Adjustment of the biaxial strain in the (0001) plane to reach a chosen density for Sc2Ge2Te5 (P-3m1)

The aim here is to find the biaxial strain in the (0001) plane at which Sc2Ge2Te5 (P-3m1) has a density of 5.815 g/cm³, within 0.020 g/cm³, using rev-vdW-DF2 calculations in VASP. The workflow supports runs at the following settings only: -2.4, -1.2, 0, +1.2 and +2.4 %.

The search begins with a run at 0 %. The result is 5.645 g/cm³.

At this point the result is too low. It is known that stretching a crystal usually lowers its density, so the search moves to -1.2 %, obtaining 5.735 g/cm³.

A straight line through the last two runs reaches the target at about -2.3 %. The nearest available setting is -2.4 %, which gives 5.828 g/cm³.

As this falls within the tolerance, the search is complete after three runs.

Each run discussed in this section appears in the table below, listed in the order in which it was made.

| strain (%) | density (g/cm³) |
|---|---|
| 0 | 5.645 |
| -1.2 | 5.735 |
| -2.4 | 5.828 |